The question here is at which share of Ni replaced by Co the formation energy of YNi5 (P6/mmm) reaches −0.1252 eV/atom, within 0.0100 eV/atom. We answer it with MACE-MPA-0 calculations in MACE. We can run the calculation at 0, 20, 60, 80 and 100 %, and at no other setting.

Our starting point is 0 %, which gives −0.3181 eV/atom. Since the first run, at the very edge of the range, fell short of the target, the search could only move one way. The run at 20 % followed and returned −0.2600 eV/atom.

Following a straight line through the last two runs leads to roughly 66 %. The closest available setting, 60 %, yields −0.1535 eV/atom. Drawing a straight line through the last two results, we expect the target at about 71 %. The nearest setting we can use is 80 %, and it gives −0.1296 eV/atom. That is close enough to the target of −0.1252 eV/atom, and the search stops after four runs.